**Identification of a crystal with a specified volume per atom among crystals of space group Pm-3m**

The search concerns which of 9 crystals of space group Pm-3m has a volume per atom of 31.2 Å³ to within 2.0 Å³. Candidates are evaluated one by one using PBE in VASP.

The mean atomic mass of each candidate, known beforehand, is listed below.

| candidate | mean atomic mass (u) |
|---|---|
| Cs3LuO3 | 88.8 |
| Zn3CdF4 | 48.1 |
| Zn3MoAs4 | 74.0 |
| Al4N3 | 21.4 |
| ScTa3Os | 155.6 |
| Na3AuSb3 | 90.2 |
| GaSe4 | 77.1 |
| Sb6Se | 115.6 |
| Rb4Br3 | 83.1 |

The choice of candidates is guided by earlier results for crystals of space group Pm-3m, in which those with a higher mean atomic mass mostly show a larger volume per atom.

Sb6Se is calculated first and gives 59.4 Å³. As the result is too high, Zn3CdF4 is calculated next, its mean atomic mass of 48.1 u being lower. It yields 15.2 Å³. Taking a straight line through the preceding two results, a mean atomic mass near 72.5 u is predicted. Among the remaining crystals, Zn3MoAs4 (74.0 u) is nearest and yields 18.2 Å³. A higher mean atomic mass is sought next because the value is too low, and Na3AuSb3, with a mean atomic mass of 90.2 u, gives 30.6 Å³. The target of 31.2 Å³ is thus met by this crystal, and no further candidates were examined.